The question here is at which share of N replaced by C the density of states near the Fermi level of TaN (WC type) reaches 0.72 states/eV per atom, within 0.04 states/eV per atom. It is answered with LAK calculations in VASP 6.6.1. Calculations for this entry are available only at 0, 33.3, 66.7 and 100 %.

The first run, at 33.3 %, gives 0.44 states/eV per atom. Since the result is too low and one run cannot indicate the direction, 100 % is tried next, with the result 0.74 states/eV per atom. The result lies within the allowed deviation from the target, so the search ends after two runs.